Identification of a crystal with a specified effective electron mass among crystals that contain bromine

A crystal with an effective electron mass of 0.293 mₑ, within a tolerance of 0.010 mₑ, is sought among 10 crystals that contain bromine. Calculations are performed one crystal at a time, with PBE in VASP.

Values of band gap from earlier calculations are given for all candidates in the following table.

| candidate | band gap (eV) |
|---|---|
| NaBr (CsCl type) | 2.9 |
| Cs3BrCl2 (P-6m2) | 4.4 |
| Ag2IBr (C2/m) | 0.8 |
| K2SnI3Br3 (Fmm2) | 0.5 |
| Na3LiBr3Cl (R3m) | 4.3 |
| CsCaIBr2 (P4/mmm) | 4.1 |
| Cs2InBiBrCl5 (I4mm) | 1.4 |
| NaSnBr2Cl (P4/mmm) | 0.5 |
| CsRb3Br2Cl2 (I4/mmm) | 4.4 |
| Ba3CaBr8 (Pm-3m) | 3.9 |

For crystals that contain bromine, earlier results indicate that the effective electron mass is mostly larger where the band gap is larger. The candidates are chosen on this basis. Cs3BrCl2 was calculated first and yielded 0.419 mₑ. To bring the value down, the search moved to a smaller band gap: NaBr, with 2.9 eV, gave 0.294 mₑ. With this result inside the tolerance, the search among the crystals was concluded after two runs.